Selecting from point defects in crystals that contain selenium by maximum gap near the Fermi level

Among 10 point defects in crystals that contain selenium, we look for one with a maximum gap near the Fermi level of 1.00 eV, within 0.03 eV. The maximum gap near the Fermi level is calculated with HSE06 using VASP, for one candidate after another. We begin with what is already known. Earlier calculations provide the distance to the site's neighbours for every candidate, and these values are collected here.

```
candidate	crystal structure	defect	mean distance to neighbours (Å)
BeSe	zinc blende	6.25% I	2.526
Ga2CuAgTe2Se2	C2	I-doped, cell of 40 atoms	2.848
InAgSe2	I-42d	Hg-doped, cell of 40 atoms	2.659
PbSe	rock salt	6.25% Na	3.065
Ag2WSe4	–	Ta-doped, sheet, cell of 28 atoms	2.417
CdSe	wurtzite	5.56% Be	2.304
ScZrAgSe4	Imma	Te-doped, cell of 56 atoms	2.840
Bi2SeO2	I4/mmm	20% Te	3.578
ZnHgSeS	Cm	12.5% Au, −3% biaxial strain in the (10-10) plane	2.538
Mo3Se4	R-3	Te-doped, cell of 28 atoms	2.718
```

For point defects in crystals that contain selenium, a larger distance to the site's neighbours has mostly gone together with a smaller maximum gap near the Fermi level in earlier results. We use this to decide which candidate to try. For the first candidate, Te-doped Mo3Se4, the maximum gap near the Fermi level is 1.43 eV. This is too high, so a crystal with a larger distance to the site's neighbours comes next: Te-doped ScZrAgSe4, with 2.840 Å. It gives 0.99 eV. With 0.99 eV, Te-doped ScZrAgSe4 reaches the target of 1.00 eV, after two runs in all.